A target density of states near the Fermi level among crystals that contain tin

Which of 15 crystals that contain tin has a density of states near the Fermi level of 0.40 states/eV per atom, within 0.02 states/eV per atom? We calculate the density of states near the Fermi level for one candidate at a time, with PBE+D3(BJ) in GPAW.

Earlier calculations give the mean nearest-neighbour distance of each candidate. The table lists them.

| candidate | mean nearest-neighbour distance (Å) |
|---|---|
| MoSnS4 (Cm) | 2.440 |
| HfSnP2I2 (Pm) | 2.686 |
| WSnSe3S (P3m1) | 2.601 |
| SnTeS (P6_3mc) | 2.811 |
| HfVSnTe6 (P3m1) | 2.839 |
| NbSn2Se6 (C2/m) | 2.644 |
| PtSnSe4 (P-3m1) | 2.629 |
| Cu2SnP2Cl2 (Fmm2) | 2.339 |
| WSnSe2S2 (P3m1) | 2.567 |
| SnS2 (P6_3/mmc) | 2.622 |
| SnSb (P4/mmm) | 3.035 |
| HfSnSe2S2 (Cm) | 2.582 |
| SnSe2 (P6_3/mmc) | 2.808 |
| Ta2SnS6 (C2/m) | 2.503 |
| AlSn (WC type) | 2.898 |

Among crystals that contain tin, a larger mean nearest-neighbour distance mostly goes with a higher density of states near the Fermi level, as earlier results show. This guides our next pick.

HfSnSe2S2 goes first. It gives 0.18 states/eV per atom. The result lies below the target. The next candidate needs a larger mean nearest-neighbour distance. We take HfVSnTe6 (2.839 Å) and get 0.59 states/eV per atom. A straight line through the last two results puts the target at a mean nearest-neighbour distance of about 2.720 Å. HfSnP2I2 comes nearest among those left, with 2.686 Å. It gives 0.32 states/eV per atom. A straight line through the two latest results points to a mean nearest-neighbour distance near 2.731 Å. The remaining candidate closest to this is SnSe2 (2.808 Å). The calculation yields 0.41 states/eV per atom. This is the crystal we are looking for, so the search ends.